Exercise: the pressure that gives Li2TaNbO6 (R3) a chosen band gap

Find the pressure at which Li2TaNbO6 (R3) has a band gap of 4.08 eV, within 0.01 eV. The runs use PBEsol in VASP. The available settings are limited to 0, 3, 6, 9 and 12 GPa.

We begin at 0 GPa and obtain 4.11 eV.
An end setting was used first and its value is too high. Only one side is left to search, and 3 GPa comes next, with 4.08 eV.
This lies within the tolerance, so the search ends after two runs.